### Selecting among films with (100) faces by density of states near the Fermi level

The question is which of 14 films with (100) faces has a density of states near the Fermi level of 0.56 states/eV per atom, within 0.03 states/eV per atom. The density of states near the Fermi level is calculated with PBE in CP2K 2026.2, for one candidate at a time. The table below lists the mean nearest-neighbour distance of each candidate. These values come from earlier calculations.

\begin{tabular}{lrrr}
\hline
candidate & crystal structure & film & mean nearest-neighbour distance (Å) \\
\hline
TaV(100) & Cmmm & 6.4 Å & 2.6130 \\
MoSiO4(100) & Cmmm & 9.5 Å & 1.8348 \\
Nb3B2(100) & P4/mbm & 12.4 Å & 2.1789 \\
TiNiSi2(100) & – & 8 Å, Ti at the surface & 2.4005 \\
PdIrGe(100) & P4/nmm & 9.7 Å & 2.4787 \\
Ti2Ge2BiSb(100) & – & 7 Å, Bi at the surface & 2.7202 \\
CoNiSiGe(100) & P2\_1 & 13.5 Å & 2.3391 \\
NiRuGe2(100) & P2\_1 & 4.8 Å & 2.4294 \\
LiNi2AgP2(100) & – & 8 Å, Ag at the surface & 2.3169 \\
Y3Au2(100) & – & 8 Å, Au at the surface & 2.9424 \\
TaWO4(100) & Cmmm & 10.5 Å & 1.9695 \\
Cu2Pd5(100) & C2/m & 16.4 Å & 2.6500 \\
LaPdRuSn2(100) & I-4m2 & 8.9 Å & 2.7018 \\
ZrTiSi2(100) & – & 7 Å, Ti at the surface & 2.5088 \\
\hline
\end{tabular}

The choice is guided by earlier results. For films with (100) faces, those with a larger mean nearest-neighbour distance mostly show a higher density of states near the Fermi level. The first candidate is Cu2Pd5(100). Its density of states near the Fermi level comes out as 1.33 states/eV per atom. Since this is too high, TaWO4(100) is chosen next. Its mean nearest-neighbour distance, 1.9695 Å, is smaller. It gives 0.46 states/eV per atom. By a linear estimate, the target needs a mean nearest-neighbour distance of about 2.0477 Å. Among the remaining crystals, Nb3B2(100) is closest (2.1789 Å). It gives 0.51 states/eV per atom. On a straight line through the last two points, the target lies at a mean nearest-neighbour distance of about 2.3883 Å. TiNiSi2(100), with 2.4005 Å, is nearest among those left. Its result is 0.47 states/eV per atom. The value for TiNiSi2(100) does not follow the rule of thumb. It moved away from the target. Other factors besides the mean nearest-neighbour distance matter. The search continues. To raise the value, PdIrGe(100) (mean nearest-neighbour distance 2.4787 Å, so larger) is tried: 0.63 states/eV per atom. A linear estimate from the last two results places the target near a mean nearest-neighbour distance of 2.4445 Å. The closest remaining candidate is NiRuGe2(100) (2.4294 Å). It gives 0.55 states/eV per atom. This crystal is the one sought. The search took six runs.